## A chosen density sought among crystals of two elements

Calculations with PBE in GPAW 26.7.0 were used to find, among 13 crystals of two elements, one whose density is 10.254 g/cm³, within 0.300 g/cm³. One candidate was calculated at a time.

The mean atomic mass is already known for every candidate and is listed below:

| candidate | structure | mean atomic mass (u) |
|---|---|---|
| MoP | WC type | 63.5 |
| Ir2B3 | C2/m | 83.4 |
| Ti2Ru | antifluorite | 65.6 |
| Au2O3 | Fdd2 | 88.4 |
| RbGa3 | I-4m2 | 73.7 |
| Si7Sn | P-43m | 39.4 |
| ZnAl | WC type | 46.2 |
| GeO2 | P3_221 | 34.9 |
| Co3Rh | Cu3Au type | 69.9 |
| Ti3Nb | I4/mmm | 59.1 |
| Co5Cu3 | P-6m2 | 60.7 |
| SiGe3 | P-3m1 | 61.5 |
| Si7Ge5 | P3m1 | 46.6 |

In the search, use was made of earlier results for crystals of two elements, which show that a higher density is mostly found together with a higher mean atomic mass.

For ZnAl, the first candidate, the density came out as 4.769 g/cm³. To bring the result up, RbGa3 was taken next, as its mean atomic mass of 73.7 u is higher. It gave 4.657 g/cm³. The rule of thumb did not hold for RbGa3: its result lies further from the target. So more than the mean atomic mass counts, and further candidates were calculated. To bring the result up, Au2O3 was taken next, as its mean atomic mass of 88.4 u is higher. It gave 10.330 g/cm³. With this value the target of 10.254 g/cm³ is reached within the tolerance, and this crystal was taken as the answer after three runs.